Out of 15 single layers that contain sulfur, one with an electron affinity of 5.739 eV is wanted, within 0.070 eV. The electron affinity of each candidate is calculated separately, with HSEsol in VASP 6.6.1. The structures used here come from an earlier relaxation with PBE+D3(BJ). The table below lists the band gap of every candidate, taken from earlier calculations.

<table>
<tr><th>candidate</th><th>band gap (eV)</th></tr>
<tr><td>ZrSnS4</td><td>1.01</td></tr>
<tr><td>Sb2S3</td><td>1.14</td></tr>
<tr><td>WS2</td><td>2.43</td></tr>
<tr><td>ZrS2</td><td>1.85</td></tr>
<tr><td>ZrHfS4</td><td>1.83</td></tr>
<tr><td>ScBiS3</td><td>2.78</td></tr>
<tr><td>ScInS3</td><td>1.46</td></tr>
<tr><td>In2S3</td><td>1.79</td></tr>
<tr><td>SnS2</td><td>2.34</td></tr>
<tr><td>TiS3</td><td>1.10</td></tr>
<tr><td>Bi2S2O</td><td>1.23</td></tr>
<tr><td>WMoS4</td><td>2.39</td></tr>
<tr><td>MoS2</td><td>2.41</td></tr>
<tr><td>TaReS4</td><td>1.90</td></tr>
<tr><td>InS</td><td>2.76</td></tr>
</table>

In earlier results for single layers that contain sulfur, the band gap and the electron affinity mostly move in opposite directions, so that a larger band gap tends to mean a smaller electron affinity. The candidates are picked with this in mind.

A first calculation for SnS2 gives an electron affinity of 5.051 eV. That is too low. A candidate with a smaller band gap is needed, so In2S3 (1.79 eV) comes next and gives 5.739 eV. With this result, the search for a crystal near 5.739 eV is complete.